This section finds, by MACE-MPA-0 calculations in MACE, the pressure at which the density of CrFe4SiB2 (I4/mcm) comes within 0.02 g/cm³ of 7.18 g/cm³. Calculations are available only at 0, 2.5, 5 and 10 GPa.

The search begins at 2.5 GPa with a result of 7.10 g/cm³.

The result is too low. The next setting, 10 GPa, was taken on the side indicated by the fact that pressure raises the density. It gave 7.33 g/cm³.

The straight line through the previous two results meets the target at roughly 5.1 GPa, so the next run is at 5 GPa, the closest setting available. It gives 7.18 g/cm³.

This meets the target within the tolerance. No further runs were made.